This search covers 15 crystals of two elements. The target is a transverse speed of sound of 2.924 km/s, within 0.070 km/s. CHGNet 0.3.0 calculations in the chgnet package are run for one candidate at a time. The following table gives the mean atomic mass of all candidates. These values were available before the search.

| candidate | structure | mean atomic mass (u) |
|---|---|---|
| NbSi2 | P6_222 | 50 |
| HfO2 | P4_2/mnm | 70 |
| HfCo2 | cubic Laves | 99 |
| LaPb3 | Cu3Au type | 190 |
| Ga2O3 | R-3c | 37 |
| TaC | rock salt | 96 |
| AlRh | CsCl type | 65 |
| Lu2O3 | R-3 | 80 |
| GaNi3 | Cu3Au type | 61 |
| PtSi2 | Pnnm | 84 |
| WO3 | P4/nmm | 58 |
| WSi2 | P6_222 | 80 |
| Be5Pd | F-43m | 25 |
| CoGe | CsCl type | 66 |
| TiW2 | Fmmm | 139 |

Within crystals of two elements, the mean atomic masses and transverse speeds of sound from earlier results mostly move in opposite directions. A higher mean atomic mass thus points to a lower transverse speed of sound. This guides which candidate is tried next. The first candidate is GaNi3. Its transverse speed of sound comes out as 1.968 km/s. The value is below the target. The next candidate needs a lower mean atomic mass. Be5Pd has 25 u and gives 3.213 km/s. The target is estimated at a mean atomic mass of about 33 u by a straight line through the last two points, and Ga2O3, with 37 u, is the closest remaining choice. It gives 2.950 km/s. This crystal meets the requirement. The search ends after three runs.